# Finding the biaxial strain in the (010) plane that sets the strain normal to the plane of Hf3NbN4 (C2/m)

The task is to find the biaxial strain in the (010) plane at which Hf3NbN4 (C2/m) has a strain normal to the plane of -1.232 %, within 0.200 %. Each trial is a PBE calculation in SIESTA. It should be borne in mind that the computations are limited to -2.4, -1.2, +1.2 and +2.4 %.

A first calculation at +1.2 % yields -0.793 %.

As the current value is too high and a crystal that is stretched in a plane usually gets thinner across it, the search moves to +2.4 %. This gives -1.561 %. The search therefore ends without a setting that satisfies the tolerance. Settings +1.2 % and +2.4 % are neighbours and their results bracket -1.232 %, yet both miss it by too much. The best we can offer is +2.4 %, with -1.561 %, and a linear estimate puts the target at about +1.9 %.